There are 13 crystals of four elements to choose from. We want one whose minimum direct gap is 2.6 eV, within 0.1 eV, and we calculate one candidate at a time with WC in Quantum ESPRESSO. The crystal structures were relaxed beforehand with LDA, a different method from the one used for these values. The mean atomic mass of every candidate is known beforehand and is shown below.

```
candidate	mean atomic mass (u)
BaTi2PbO6 (Fm-3m)	53.6
La2BrNF2 (P-6m2)	68.3
Y2BrNF2 (P-6m2)	51.6
Ba2ZrTiO6 (P4/mmm)	51.0
AlGa3SbP3 (Pmm2)	56.4
Cs2Zn3TeN2 (P6/mmm)	77.2
Mg3Cd4HgSe8 (Pm)	84.7
La2ScAlO6 (P4/mmm)	44.6
BaSrTi2O6 (Fm-3m)	41.7
Al2GaInO6 (Cm)	33.5
AlGa3SbAs3 (Pmm2)	72.8
BaCaTi2O6 (Fm-3m)	36.9
Hf2TiSiO8 (I-4m2)	46.7
```

In earlier results for crystals of four elements, crystals with a higher mean atomic mass mostly show a smaller minimum direct gap. The choice of candidate follows this trend.

The first candidate is BaSrTi2O6, which gives 1.9 eV. The result falls short of the target. So we look for a lower mean atomic mass and take Al2GaInO6, with 33.5 u. Its result is 2.6 eV. We are now within the tolerance, so this is the crystal the search was meant to find.